The aim of this series of runs is to find the pressure at which the density of CaAl2 (cubic Laves) reaches 2.506 g/cm³, within 0.004 g/cm³. Each run is a PET-MAD-S 1.6 calculation in UPET. The settings available for runs are 0, 0.5, 1, 1.5 and 2 GPa, and each run uses exactly one of them.

The initial run is made at 0 GPa and gives 2.444 g/cm³. The result up to here was too low. Given that pressure raises the density, the appropriate next setting was 0.5 GPa, and it gave 2.466 g/cm³. A linear estimate from the last two runs places the target near 1.41 GPa, so the next run is made at the nearest available setting, 1.5 GPa. It yields 2.509 g/cm³. That result lies close enough to the target of 2.506 g/cm³, and no further runs were needed.